Target volume per atom for K2GeSnCl6 (P4/mmm): search over pressure

Goal: a volume per atom of 27.0 Å³ for K2GeSnCl6 (P4/mmm), within 0.2 Å³, by varying the pressure. All runs use PBEsol in SIESTA. Each run must use one of the following settings: 0, 2, 4, 6 and 8 GPa.

Starting at 6 GPa, the result is 25.9 Å³. It is known that pressure lowers the volume per atom. As the value so far is too low, 4 GPa is chosen next and yields 27.0 Å³. This meets the target 27.0 Å³ within the tolerance. The search ends here, after two runs.